Finding a crystal with a given effective hole mass among crystals that contain sulfur

Calculations with r2SCAN in VASP are used to search 12 crystals that contain sulfur. The target is an effective hole mass of 0.294 mₑ, with a tolerance of 0.020 mₑ. One candidate is calculated at a time.

The table below gives the minimum direct gap of each candidate, taken from earlier calculations.

| candidate | structure | minimum direct gap (eV) |
|---|---|---|
| HfSnS4 | Pc | 1.0 |
| CaHfS3 | P3m1 | 1.6 |
| MgCdHg2S4 | Pmm2 | 1.0 |
| Hf2SN2 | P-3m1 | 2.3 |
| Ag3PS3 | R3c | 2.0 |
| Cs3CuS | P6_3/mmc | 2.0 |
| Ga2CdS4 | spinel | 2.2 |
| CdHgS2 | Cm | 0.6 |
| Pb5TeSe2S2 | I-4m2 | 0.8 |
| BeHgS2 | R3m | 1.2 |
| MgPbSeS | P3m1 | 2.0 |
| Ag2HgSiTe3S | Cm | 0.6 |

Earlier results suggest a rule that holds for crystals that contain sulfur. Where the minimum direct gap is larger, the effective hole mass is mostly larger as well. We follow this rule in choosing candidates. First, Ga2CdS4 is calculated. Its effective hole mass is 0.697 mₑ. Too high. We move to a smaller minimum direct gap and select Ag3PS3, with 2.0 eV. There the value is 0.565 mₑ. On a linear estimate, the target corresponds to a minimum direct gap of about 1.6 eV. The nearest remaining candidate is CaHfS3, with a minimum direct gap of 1.6 eV. It yields 0.672 mₑ. The result for CaHfS3 moved away from the target, against the rule of thumb. The minimum direct gap is not all that counts. The search continues. Since the value is too high, BeHgS2 is chosen for its smaller minimum direct gap of 1.2 eV. Its result is 0.408 mₑ. The result lies above the target. We therefore turn to a crystal with a smaller minimum direct gap: HfSnS4, at 1.0 eV. Its value is 0.616 mₑ. The rule of thumb fails for HfSnS4. Its result lies further from the target. So the minimum direct gap is only a partial guide, and the search continues. With the value above the target, Pb5TeSe2S2 is chosen for its smaller minimum direct gap of 0.8 eV. It yields 0.307 mₑ. The result matches the target of 0.294 mₑ. This crystal is the one sought.